Identifying a crystal with a given Young's modulus among crystals of four elements

Which of 11 crystals of four elements has a Young's modulus of 68 GPa, within 10 GPa? The Young's modulus is calculated for one candidate at a time with PET-OMat-S in UPET.

Earlier calculations provide the volume per atom for every candidate. These values are collected below.

| candidate | structure | volume per atom (Å³) |
|---|---|---|
| AlCdAsSe | R3m | 26.2 |
| Al5AsP3N | Cm | 18.8 |
| CeFeCoP2 | I-4m2 | 14.9 |
| ZrTiSn2S8 | C2/m | 23.4 |
| Mn2Al3InCo2 | Fmmm | 13.2 |
| CaFe2AsP | I4mm | 15.5 |
| CrMoCN | P3m1 | 9.4 |
| K4MnZnTe4 | I222 | 37.1 |
| BeGeAsP | R3m | 18.9 |
| TiTa5C2N4 | Cm | 11.6 |
| Ti2Ta2Al5Ni | P4mm | 15.6 |

Earlier results for crystals of four elements show that those with a larger volume per atom mostly have a lower Young's modulus. This tendency guides the choice among the candidates.

For CrMoCN, the first candidate, the Young's modulus comes out as 483 GPa. This is too high, so a crystal with a larger volume per atom comes next: K4MnZnTe4, whose volume per atom is 37.1 Å³. It gives 20 GPa. With the result below the target, we continue with AlCdAsSe, whose volume per atom is smaller at 26.2 Å³. It gives 67 GPa. This crystal matches the target of 68 GPa within the tolerance and is the one that was looked for.